We sought which of 11 crystals of space group R3m has an elastic constant C12 of 25.1 GPa, within 5.0 GPa, calculating the elastic constant C12 one candidate at a time with PET-MAD-S 1.6 in UPET. Earlier calculations provide the volume per atom for every candidate, as summarized below.

```
candidate   volume per atom (Å³)
Zn5Cd2Se7                 24.401
NaLaTeSe                  31.237
TaMoC2                    13.369
Mg3Cd5SeS7                24.776
AlIn4N5                   14.523
Al3Ga2AsP4                20.887
In5SbAsP3                 27.919
LaCuPCl                   31.808
Cd3Hg2SeS4                26.345
AlGaSbAs                  25.845
HfTa2MoC4                 11.185
```

In earlier results for crystals of space group R3m, crystals with a larger volume per atom mostly had a lower elastic constant C12, which guides the selection here.

Calculated first, AlIn4N5 has an elastic constant C12 of 102.7 GPa. The value lies above the target, and the next candidate, Zn5Cd2Se7, has a larger volume per atom of 24.401 Å³. It yields 40.7 GPa. On a linear estimate from the two most recent results, the target corresponds to a volume per atom near 26.886 Å³. The closest remaining candidate is Cd3Hg2SeS4, at 26.345 Å³. Its result is 49.8 GPa. The result for Cd3Hg2SeS4 runs counter to the rule of thumb and lies further from the target, so the volume per atom does not settle the matter by itself. Being too high, this led us to a candidate with a larger volume per atom, namely In5SbAsP3 (27.919 Å³), for which the calculation gives 40.0 GPa. A linear estimate from the last two results places the target near a volume per atom of 30.312 Å³. The closest remaining candidate is NaLaTeSe, with 31.237 Å³. It gives 21.1 GPa. As this value agrees with 25.1 GPa within the tolerance, this is the crystal sought, and the search ends here.